A crystal with a given work function among sheets that contain niobium

Goal: a work function of 5.51 eV ± 0.05 eV among 11 sheets that contain niobium. Candidates are calculated one by one (PBE+D3(BJ), GPAW). Each candidate's mean nearest-neighbour distance, taken from earlier calculations, is listed below.

| candidate | form | mean nearest-neighbour distance (Å) |
|---|---|---|
| NbWMo2S8 | single layer | 2.4101 |
| Nb2NiS5 | single layer | 2.3375 |
| NbSe2 | turned 180°, Se over Se | 2.5938 |
| NbMo2S6 | 2 layers | 2.4100 |
| NbSbTe4 | 2 layers | 2.8745 |
| NbAlTe4 | 2 layers | 2.7415 |
| Nb2WMoS8 | 2 layers | 2.4184 |
| NbWSe3S | single layer | 2.4927 |
| TaNbO4 | 2 layers | 2.0245 |
| NbSbC2 | parallel, Sb over Nb | 2.0953 |
| Nb3MoS8 | single layer | 2.4411 |

In earlier results for sheets that contain niobium, mean nearest-neighbour distances and work functions mostly move in opposite directions, a larger mean nearest-neighbour distance going with a smaller work function. This guides the choice.

For Nb2WMoS8, tried first, the work function comes out at 6.00 eV. The result is too high. NbSe2, with the larger mean nearest-neighbour distance of 2.5938 Å, follows and gives 5.54 eV. So this crystal is the one sought.